This search looks among 16 crystals of space group Cc for one whose volume per atom equals 21.8 Å³, within 0.9 Å³. Candidates are calculated one after the other with r2SCAN in VASP. The mean atomic mass of each candidate is already known and is listed below.

```
candidate    mean atomic mass (u)
Zr2N2O                       45.3
GaIn2Sb3                    110.8
Cu2HgPbSeS3                  88.8
RuWN2                        78.2
MgCd2TeS2                    73.5
GaInS3                       56.1
Ga3AsP2                      57.7
Si3Ge4Sn                     61.7
Al3GaSb4                     79.7
Ti2N2O                       27.9
Sb2TeSeS                     96.4
Si5GeN8                      23.2
Ga2S3                        47.1
SiGeSnO6                     35.0
Hf2N2O                       80.2
Na4CuO3                      25.4
```

The choice of candidates is guided by earlier results for crystals of space group Cc: there, a higher mean atomic mass mostly comes with a larger volume per atom.

The search begins with Si5GeN8, which gives 10.7 Å³. To bring the value up, the next candidate should have a higher mean atomic mass. The choice is Ga3AsP2, at 57.7 u, which gives 21.0 Å³. This value matches 21.8 Å³ within the tolerance, so this crystal is the one that was looked for.